The task is to find, among 15 crystals of space group P4/nmm, one with a maximum zone-centre phonon frequency without LO shift of 434 cm⁻¹ ± 20 cm⁻¹. Candidates are calculated one by one with PBEsol in the unnamed plane-wave code. Known beforehand is the mean atomic mass of every candidate:

| candidate | mean atomic mass (u) |
|---|---|
| MgMnGe | 51 |
| HfTaC2 | 96 |
| CaCu2Sn2 | 81 |
| LiMgBi | 80 |
| YInPt2Bi | 161 |
| BaZrN2 | 64 |
| NbSiC | 44 |
| LiMgAs | 35 |
| TaSiSb | 110 |
| LiFeP | 31 |
| TaNbN | 96 |
| PtRu | 148 |
| TiAg | 78 |
| LiMgSb | 51 |
| AgPt | 151 |

Among crystals of space group P4/nmm, those with a higher mean atomic mass mostly have a lower maximum zone-centre phonon frequency without LO shift. Earlier results show this. The search uses it.

1. The search starts with LiMgSb. The result is 360 cm⁻¹.
2. The value is too low. So the next pick is LiMgAs, whose mean atomic mass is lower, at 35 u. It gives 421 cm⁻¹.

This crystal is the one sought. No further candidates need checking.